**Locating a crystal of a given electron affinity among films that contain fluorine**

Which of 13 films that contain fluorine reaches an electron affinity of 1.550 eV within 0.100 eV? We answer this by calculating each candidate in turn with PBE in Quantum ESPRESSO. The following table collects the mean nearest-neighbour distance of the candidates, taken from earlier calculations.

```
candidate       crystal structure                    film  mean nearest-neighbour distance (Å)
RbF(001)                rock salt                   5.7 Å                                2.773
SrF2(111)                fluorite                  13.5 Å                                2.514
RbKGeF6(11-20)               P3m1                   8.8 Å                                2.035
Sr2NF(11-20)                 R-3m                   5.7 Å                                2.470
BaF2(111)                fluorite                  18.0 Å                                2.691
Cs2TlFeF6(110)              Fm-3m                  13.3 Å                                2.239
Na2LiF3(10-10)              P-3m1                  11.0 Å                                2.050
CsRbGeF6(110)               F-43m                   9.5 Å                                2.104
Y2ClF(11-20)                  R3m                   7.4 Å                                2.443
SrZnPF(100)                     –  8 Å, Zn at the surface                                2.397
LaTaN2F2(110)              Cmc2_1                   3.7 Å                                2.040
MgZnF4(100)                  Cmmm                   6.7 Å                                1.977
CaF2(111)                fluorite                   6.3 Å                                2.362
```

Among films that contain fluorine, a larger mean nearest-neighbour distance mostly goes with a smaller electron affinity, according to earlier results. The search uses this to pick the next candidate.

We begin with CsRbGeF6(110), which gives 2.329 eV. The result exceeds the target. We therefore pick Cs2TlFeF6(110), whose mean nearest-neighbour distance is larger at 2.239 Å, and obtain 4.235 eV. The rule of thumb fails for Cs2TlFeF6(110), whose result moves away from the target, showing that the mean nearest-neighbour distance does not settle everything. The search proceeds. Since the value lies above the target, we choose a larger mean nearest-neighbour distance and calculate BaF2(111) (2.691 Å), which gives 1.135 eV. The value falls short, so we move to SrF2(111), with a smaller mean nearest-neighbour distance of 2.514 Å. It returns 1.330 eV. From a linear estimate, the target lies at a mean nearest-neighbour distance of about 2.314 Å. Among the candidates left, CaF2(111) is closest with 2.362 Å, giving 1.505 eV. That matches the target of 1.550 eV, and the search stops after five runs.